**Minimum direct gap across crystals of three elements: a screening study**

The question is which of 13 crystals of three elements has a minimum direct gap of 1.54 eV, within 0.20 eV. The minimum direct gap is calculated for one candidate at a time with r2SCAN in VASP. Before these calculations, all structures were relaxed with PBE. The following table gives the mean atomic mass of each candidate, which is already known.

\begin{tabular}{lr}
\hline
candidate & mean atomic mass (u) \\
\hline
ZnCdO2 (Pmn2\_1) & 52.45 \\
K5ICl4 (P4/mmm) & 46.42 \\
Cs2HfCl6 (Fm-3m) & 73.00 \\
Ge2TeSe (R-3m) & 87.96 \\
Pb7Se3S4 (R3m) & 129.68 \\
TiWO5 (Pmn2\_1) & 44.53 \\
Na3Li3Sb2 (P3m1) & 41.66 \\
Ge2Bi2Te5 (Cm) & 133.47 \\
HfZnF6 (Fm-3m) & 44.73 \\
RuOsAs4 (P2/m) & 98.50 \\
AlInP2 (P3m1) & 50.94 \\
Ga3AlN4 (P3m1) & 36.52 \\
Pb5Te4Se (I4/mmm) & 162.54 \\
\hline
\end{tabular}

Among crystals of three elements, a higher mean atomic mass has mostly gone with a smaller minimum direct gap in earlier results. The choice of candidates follows this trend.

For ZnCdO2, the first candidate, the minimum direct gap comes out as 0.48 eV.

This is too low, so a crystal with a lower mean atomic mass is next: Ga3AlN4, with 36.52 u. It gives 2.57 eV.

The last two results, joined by a straight line, point to a mean atomic mass near 44.37 u. Next is TiWO5, whose mean atomic mass of 44.53 u is closest, and it gives 1.95 eV.

Linear estimation from the last two results suggests a mean atomic mass of about 49.83 u. With 50.94 u, AlInP2 is the nearest candidate left. It yields 1.65 eV.

Thus the crystal being looked for is found after four runs.